Calculations with PBE in CP2K are used to find the biaxial strain in the (001) plane at which the density of Zr4Al2SbP (Pm) is 5.89 g/cm³, within 0.01 g/cm³. Within the present scheme, calculations are possible exclusively at -1.5, 0, +1.5 and +3 %.

Starting at +3 %, the calculation returns 5.80 g/cm³. The current value is too low. It is known that stretching a crystal usually lowers its density. The search therefore moves to +1.5 %, which yields 5.89 g/cm³. Since this is within the tolerance, the search terminates here, having required two runs.